Finding the strain along [001] under uniaxial stress that gives HfO2 (P4_2/nmc) a chosen transverse strain

We want to find the strain along [001] under uniaxial stress at which HfO2 (P4_2/nmc) has a transverse strain of -0.234 %, give or take 0.020 %. To get there we run PBEsol calculations in SIESTA 5.4.2. Keep in mind that runs are possible only at -2, -1, +1 and +2 %, and at no other setting.

At +1 %, our first calculation comes out at -0.129 %. The value so far is too high. We know that a crystal that is stretched in one direction usually shrinks across it, so the next setting should be on the side this points to. That is +2 %, and it gives -0.242 %. That is within the tolerance, and the search stops after two runs.